### Search among crystals of space group Pmmm for a target formation energy

Target: a formation energy of 0.344 eV/atom, within 0.080 eV/atom. Candidates: 15 crystals of space group Pmmm. Each is calculated in turn with PBE in Quantum ESPRESSO 7.5.

The table lists the mean atomic mass of all candidates, known beforehand.

```
candidate,mean atomic mass (u)
Fe2Co3Ni3,58.1
HfIrRu2O8,58.4
V2SiGe,50.6
Cu3SiTe,69.3
Fe3Co2Ni7,58.0
NiAg2Pd,95.2
BaSrTiNbO6,46.2
InCuAu2,143.1
Mn2Al4NiHg,59.6
Al2AsP,40.0
Sc4GaInN6,37.4
ZnAlCuBi2,114.8
FeNiPdIr,103.3
MnFePd5Pt,104.7
Hf3Ti5N8,55.4
```

Trend for crystals of space group Pmmm: higher mean atomic mass, mostly higher formation energy. Used to guide the search.

Starting with Sc4GaInN6 gives a formation energy of -1.174 eV/atom. This is too low. The next candidate is NiAg2Pd, whose mean atomic mass is higher, at 95.2 u. It gives 0.139 eV/atom. A straight line through the last two results puts the target at a mean atomic mass of about 104.2 u. Of the candidates left, MnFePd5Pt comes nearest, with 104.7 u. It gives -0.205 eV/atom. For MnFePd5Pt, the value moved the wrong way. The mean atomic mass is not the only factor. The search goes on. Since the value falls short of the target, I took ZnAlCuBi2, whose mean atomic mass is higher at 114.8 u. The result was 0.287 eV/atom. This is the crystal searched for. The search ends.